This protocol describes a search through 10 crystals of two elements for a density of 4.1 g/cm³, within 0.3 g/cm³. The candidates are calculated one by one with GPAW at the PBEsol level. Each candidate is listed below with its mean atomic mass, which is known in advance.

| candidate | structure | mean atomic mass (u) |
|---|---|---|
| Cu2Ge | P4/nmm | 66.57 |
| SiGe | Ama2 | 50.36 |
| TiO2 | P6_422 | 26.62 |
| AuSn | CsCl type | 157.84 |
| NbRu | WC type | 96.99 |
| WSe3 | ReO3 type | 105.19 |
| TiSi | I-4m2 | 37.98 |
| Si5Pb3 | Amm2 | 95.25 |
| InSb | wurtzite | 118.29 |
| Nb6C5 | C2/m | 56.14 |

Earlier results for crystals of two elements show that those with a higher mean atomic mass mostly have a higher density. This guides the choice of the next candidate. The first candidate is Si5Pb3. Its density comes out as 6.0 g/cm³. The result is above the target. We therefore choose a candidate with a lower mean atomic mass, namely Nb6C5 (56.14 u), and obtain 7.8 g/cm³. Nb6C5 does not follow the rule of thumb: its result lies further from the target. This shows that the mean atomic mass is not all that matters. The search continues. We are above the target and go to a lower mean atomic mass: the calculation for TiO2, with a mean atomic mass of 26.62 u, yields 2.2 g/cm³. Joining the two latest results by a straight line, we expect the target near a mean atomic mass of 36.64 u. We take TiSi, whose mean atomic mass of 37.98 u is nearest, and obtain 4.1 g/cm³. That meets the target of 4.1 g/cm³, so the search stops with this crystal.